Determination of the biaxial strain in the (001) plane that yields a target volume per atom in MgS (rock salt)

The aim is to identify the biaxial strain in the (001) plane for which MgS (rock salt) exhibits a volume per atom of 17.70 Å³ within 0.05 Å³. The calculations employ MACE-MPA-0 as implemented in MACE 0.3.16. Calculations could be carried out only at -1.5, 0, +1.5 and +3 %.

A first calculation is made at +3 %, giving 18.44 Å³.

The current value is too high. As stretching a crystal usually gives it more volume, the appropriate next setting is +1.5 %, for which the calculation returned 18.08 Å³.

The straight line through the preceding two runs meets the target at roughly -0.1 %. At the nearest available setting, 0 %, the result is 17.73 Å³.

The result agrees with the target of 17.70 Å³ within the tolerance, which concludes the search.